To find a crystal with a substitution energy of 1.34 eV, within 0.20 eV, among 13 zinc-doped crystals, we calculate the substitution energy of the candidates one by one, with MACE-MPA-0 in MACE 0.3.16. Before choosing, we list the change in volume per atom of each candidate, which earlier calculations have already provided.

```
candidate	crystal structure	defect	change in volume (%)
AlGaW2B2	Amm2	Zn-doped, cell of 30 atoms	-0.150
GaAgSe2	I-42d	Zn-doped, cell of 32 atoms	-0.909
Fe4Ni3Pt	Cmmm	Zn-doped, cell of 32 atoms	-0.895
Al3Pt2	P-3m1	Zn-doped, cell of 45 atoms	0.216
AlGaB2N4	P3m1	Zn-doped, cell of 32 atoms	0.298
CaLaAlO4	I4mm	Zn-doped, cell of 35 atoms	2.250
Cu2AuAsS4	P-42m	Zn-doped, cell of 32 atoms	-0.068
CdHgS2	R3m	Zn-doped, cell of 28 atoms	-2.135
Cu2GeS3	Imm2	Zn-doped, cell of 30 atoms	1.239
AlGaO3	R3c	Zn-doped, cell of 40 atoms	0.771
Ga4InCu3O8	Pmm2	Zn-doped, cell of 32 atoms	0.596
Co3Cu3Se2S4	P3m1	Zn-doped, cell of 36 atoms	0.921
AlN	zinc blende	Zn-doped, cell of 54 atoms	-0.058
```

For zinc-doped crystals, earlier results suggest that where the change in volume per atom is larger, the substitution energy is mostly higher as well. That points us toward the next candidate. First we calculate Zn-doped Al3Pt2 and obtain 0.86 eV. Since the value is too low, we pick a candidate with a larger change in volume per atom. That is Zn-doped Ga4InCu3O8, at 0.596 %, which yields 1.24 eV. The search is complete after two runs, since this crystal meets the requirement.